### Which of the crystals of space group C2/m has the wanted band gap

This entry searches 8 crystals of space group C2/m for one whose band gap is 4.665 eV to within 0.200 eV. Candidates are calculated one after another with DD-RSH-CAM, using the unnamed code. Atomic positions and cells were taken from a prior relaxation with HSE06. For each candidate, the table gives the mean atomic mass, which is known in advance.

| candidate | mean atomic mass (u) |
|---|---|
| Cd5PbS6 | 80 |
| SnO2 | 50 |
| ZrSnO4 | 46 |
| CdPbS2 | 96 |
| ZrO2 | 41 |
| CdPb5S6 | 112 |
| ScIn2Cu3O6 | 47 |
| Sc2InCu3O6 | 41 |

Among crystals of space group C2/m, a higher mean atomic mass has generally gone together with a smaller band gap in earlier results, which helps to decide which candidate to try.

Starting with CdPbS2, the calculation gives 1.306 eV. As the result is too low, the search moves to a lower mean atomic mass and takes SnO2 (50 u), which comes out at 4.560 eV. This meets the target of 4.665 eV within the tolerance, so this crystal is the match, after two runs.